At which share of Te replaced by Se does the lattice parameter a of MgCdTeS (P3m1) reach 4.30 Å, within 0.01 Å? We answer this with PET-MAD-S 1.6 calculations in UPET. We can only run the calculation at 0, 33.3, 66.7 and 100 %. No other settings are available.

At 66.7 %, the first run gives 4.24 Å. This lies below the target. A second run at 0 % shows the direction. It gives 4.35 Å. A linear estimate puts the target at about 30 %. We choose the nearest setting, 33.3 %. The run gives 4.30 Å. The result lies within the tolerance of the target value. We stop.